### Finding the share of Ag replaced by Co that gives Ag (fcc) a chosen density

This search looks for the share of Ag replaced by Co that gives Ag (fcc) a density of 9.15 g/cm³ ± 0.09 g/cm³. The runs are made with EAM in LAMMPS. The available settings are limited to 0, 25, 50, 75 and 100 %.

The first run is at 0 % and gives 10.47 g/cm³. The first run used a setting at one end of the range. Its value was too high. Only settings on one side remain. The next run uses 25 %. It gives 10.16 g/cm³. The direction was right, but the step was too small. The next run is at 50 % and gives 9.69 g/cm³. A linear estimate from the last two runs puts the target at about 79 %. The closest setting on offer is 75 %. It gives 9.17 g/cm³. This is within the tolerance. The search ends.